## Adjusting the shear strain between [100] and [010] to obtain a chosen band gap for Sc3InN4 (Pmmm)

At which shear strain between [100] and [010] does the band gap of Sc3InN4 (Pmmm) come to 1.070 eV, within 0.010 eV? This question is answered here with r2SCAN calculations in VASP 6.6.1. For the structures, I used geometries that had been relaxed earlier with PBE. Only the settings 0, +1.5, +3 and +4.5 % were available for the runs.

I started with a run at 0 %, which gives 1.123 eV. Run one used an end setting and came out too high. That leaves settings on one side only. Next is +1.5 %, which gives 1.091 eV. A straight line through the last two runs reaches the target at about +2.5 %, so the next run was made at the nearest available setting, +3 %, which gives 1.037 eV. Neither +1.5 % nor +3 % meets the tolerance, although the target of 1.070 eV lies between their results and the two settings are neighbours. The closest result is 1.091 eV, from +1.5 %. Drawing a straight line between both results gives about +2.1 % for the target.